For AlIn2Sb2As (Pm), I want the biaxial strain in the (010) plane that puts the volume per atom at 31.67 Å³, within 0.01 Å³. The runs use CHGNet 0.3.0 in the chgnet package. Only the settings -0.5, 0, +0.5 and +1 % can be calculated here.

At 0 %, the first result is 31.72 Å³. So far the result is too high, and stretching a crystal usually gives it more volume. I therefore tried −0.5 % next and got 31.66 Å³. This falls within the tolerance, so I ended the search.